Screening crystals that contain tellurium for a target density

The search looked for a density of 7.07 g/cm³, within 0.10 g/cm³, among 13 crystals that contain tellurium. Each candidate was calculated in turn in VASP at the PBEsol level.

Each candidate's mean atomic mass had been known before the search and is given here.

| candidate | mean atomic mass (u) |
|---|---|
| Cd2Sn2Te3S (Pmmm) | 109.64 |
| Mn3FeTe4 (P-3m1) | 91.38 |
| GeBi2Te3Se (Imm2) | 136.05 |
| Mg5TeSe2S2 (Imm2) | 47.12 |
| Pd4Te5Se3 (R3) | 108.38 |
| BeCdTeSe (Amm2) | 82.00 |
| AsTe2I (Pmma) | 114.26 |
| MgHg2Te2Se (Imm2) | 126.61 |
| CdSn3Te3Se (Pmmm) | 116.29 |
| Te2Se7 (P1) | 89.78 |
| MgTe (P6_422) | 75.95 |
| BaSrGa4Te8 (C2) | 108.90 |
| GeBi2Te2S2 (I-4m2) | 115.70 |

Earlier results for crystals that contain tellurium showed that those with a higher mean atomic mass mostly had a higher density, and this guided the choice of candidates. The calculation for CdSn3Te3Se, the starting candidate, gave 6.69 g/cm³. Since the value fell short of the target, the next candidate was MgHg2Te2Se, with a higher mean atomic mass of 126.61 u. Its result was 6.59 g/cm³. For MgHg2Te2Se, the result departed from the target in spite of its mean atomic mass, so the rule of thumb did not fully hold. A candidate with a higher mean atomic mass was needed because the result was too low. GeBi2Te3Se, with 136.05 u, gave 7.11 g/cm³. The search ended here, since this was the crystal that had been sought.